# Strain along [111] under uniaxial stress needed for a target mean nearest-neighbour distance of GaAs (zinc blende)

Aim: find the strain along [111] under uniaxial stress at which the mean nearest-neighbour distance of GaAs (zinc blende) reaches 2.42 Å, within 0.01 Å. Calculations with PBE+D3(BJ) in SIESTA 5.4.2 answer this. Runs are possible only at -4.5, -3, -1.5 and 0 %.

At -3 %, the first run gives 2.44 Å. The value so far is too high. Since stretching a crystal usually moves its atoms apart, the next setting is -4.5 %. It gives 2.42 Å. This is within the tolerance. The search ends.